To find which of 9 crystals that contain aluminium reaches a band gap of 1.591 eV within 0.050 eV, the candidates are calculated one by one with PBEsol+D3 in SIESTA 5.4.2. From earlier calculations, the formation energy is available for every candidate. These values appear in the table that follows.

\begin{tabular}{lr}
\hline
candidate & formation energy (eV/atom) \\
\hline
Al3BN4 (P-43m) & -1.4716 \\
LaAlS3 (R-3c) & -1.7903 \\
AlGa3Sb4 (P-4m2) & -0.1118 \\
Mg2AlCuSe4 (I-42m) & -0.8772 \\
Al5InAs6 (P31m) & -0.4067 \\
AlGa3Bi2P2 (Amm2) & -0.0718 \\
AlGaIn2O6 (P-6m2) & -2.1401 \\
Al3BAs4 (P-43m) & -0.2265 \\
AlIn4SbP4 (I-4) & -0.2268 \\
\hline
\end{tabular}

Among crystals that contain aluminium, a higher formation energy has mostly gone with a smaller band gap in earlier results, and the choice of candidates follows this. The first candidate is Al3BN4, with a band gap of 3.214 eV. Next comes AlGa3Sb4, chosen for its higher formation energy of -0.1118 eV/atom because the last result was too high, and it yields 0.376 eV. A straight line through the last two results puts the target at a formation energy of about -0.6940 eV/atom. Of the candidates left, Mg2AlCuSe4 comes nearest at -0.8772 eV/atom, and it gives 1.593 eV. Since the result is close enough to the target of 1.591 eV, this is the crystal sought, found after three runs.